Which biaxial strain in the (001) plane brings the volume per atom of AlSb (zinc blende) to 28.815 Å³? We accept anything within 0.060 Å³. To find out, we run PBE in GPAW. The catch is that runs exist for -3.6, -2.4, -1.2 and 0 % and for nothing in between.

We start at -1.2 %. The result is 29.665 Å³. The value came out too high. What we know is that stretching a crystal usually gives it more volume. So -2.4 % is the sensible next step. It gives 29.264 Å³.

The last two runs define a straight line. That line reaches the target around -3.7 %. So we go to -3.6 %, which gives 28.852 Å³. This meets the target 28.815 Å³ within the tolerance. No more runs are needed.

This table puts every run from the text in one place. It keeps the order in which they ran.

| strain (%) | volume per atom (Å³) |
|---|---|
| -1.2 | 29.665 |
| -2.4 | 29.264 |
| -3.6 | 28.852 |